Search over pressure for a target density in RbN3 (P4/mmm)

We run UPET with PET-MAD-S 1.6+D3(BJ) at several values of the pressure until the density of RbN3 (P4/mmm) lies within 0.04 g/cm³ of 2.77 g/cm³. The setup permits runs at 0, 4, 8 and 12 GPa. No intermediate or further settings enter the calculation.

The first run, at 12 GPa, gives 3.67 g/cm³. The current value is too high. Since pressure raises the density, the search moves to 4 GPa, which gives 3.18 g/cm³. A linear estimate from the last two runs places the target near -2.7 GPa. We run at 0 GPa, the closest setting available, and obtain 2.77 g/cm³. The value falls within the tolerance. We stop the search.